**Tuning the minimum direct gap of BN (P6_3/mmc) by biaxial strain in the (0001) plane**

We seek the biaxial strain in the (0001) plane that brings the minimum direct gap of BN (P6_3/mmc) to 3.927 eV. The tolerance is 0.020 eV. Calculations use r2SCAN in VASP. Before these calculations, all structures had been relaxed with r2SCAN+rVV10. Calculations are available only at -1.5, 0, +1.5 and +3 %.

The search begins at 0 %, with a result of 4.177 eV.

This is too high. One run does not show which way to go. A second run at +1.5 % gives 4.053 eV.

The last two runs suggest, by a straight line, about +3.0 %. The closest setting we can use is +3 %. It yields 3.927 eV.

It matches the target of 3.927 eV within the tolerance. No further runs are needed.